We sought, among 14 films that contain oxygen, a crystal with an ionisation energy of 6.211 eV to within 0.100 eV. Candidates were calculated one after another with PBEsol using VASP 6.6.1.

For each candidate, the mean nearest-neighbour distance is already available from earlier calculations and is given in the table below.

| candidate | crystal structure | film | mean nearest-neighbour distance (Å) |
|---|---|---|---|
| AlGaCu2O4(001) | Pnnm | 5.8 Å | 1.829 |
| Cs2O(11-20) | R-3m | 6.2 Å | 2.618 |
| ZnSnO3(001) | C2/m | 17.7 Å | 1.953 |
| TeO2(101) | P4_32_12 | 8.1 Å | 1.913 |
| TaVCdO6(010) | Cm | 5.5 Å | 1.817 |
| MgZnCdO3(100) | Imm2 | 6.7 Å | 1.956 |
| SiGeO4(010) | Cmmm | 15.3 Å | 1.802 |
| HfSiO4(110) | I4_1/amd | 7.0 Å | 1.722 |
| AlGaO3(001) | C2/m | 5.6 Å | 1.780 |
| BiVO4(001) | I4_1/a | 5.8 Å | 1.813 |
| ZnSb2O6(001) | P4_2/mnm | 18.7 Å | 1.977 |
| GaInO3(0001) | R-3 | 18.8 Å | 1.988 |
| NbMnO4(100) | I-4m2 | 3.9 Å | 1.853 |
| ZnBe3O4(110) | Amm2 | 3.9 Å | 1.575 |

For films that contain oxygen, earlier results indicate that the ionisation energy is mostly lower where the mean nearest-neighbour distance is larger. The search made use of this relation.

The first candidate, ZnSnO3(001), gives an ionisation energy of 7.726 eV.

To lower the result, we selected a crystal with a larger mean nearest-neighbour distance: GaInO3(0001), at 1.988 Å. Its calculation yields 6.237 eV.

With the tolerance met, this crystal is identified as the one sought.